**Maximum zone-centre phonon frequency without LO shift across crystals of space group Imm2**

Which of 8 crystals of space group Imm2 gives a maximum zone-centre phonon frequency without LO shift of 466.67 cm⁻¹? We accept results within 5.00 cm⁻¹. Calculations use vdW-DF-C09 in SIESTA 5.4.2, one candidate at a time.

Earlier calculations cover the volume per atom of each candidate. The values are collected in this table.

| candidate | volume per atom (Å³) |
|---|---|
| In3Sb2As | 32.895 |
| Li2SiTe3 | 29.452 |
| GePb3C2 | 23.124 |
| AlGa2Sb3 | 29.476 |
| ZrHfW2Mo2 | 17.968 |
| Li2SnTe3 | 32.342 |
| AlGa2P3 | 20.759 |
| GaIn2As2P | 25.905 |

Among crystals of space group Imm2, a larger volume per atom mostly goes with a lower maximum zone-centre phonon frequency without LO shift. This comes from earlier results. It helps us pick the next candidate.

1. We start with Li2SiTe3. The result is 388.25 cm⁻¹.
2. The value falls short. GePb3C2 has a smaller volume per atom, namely 23.124 Å³. We calculate it and get 466.59 cm⁻¹.

This is the crystal the search was after. It took two runs to find it.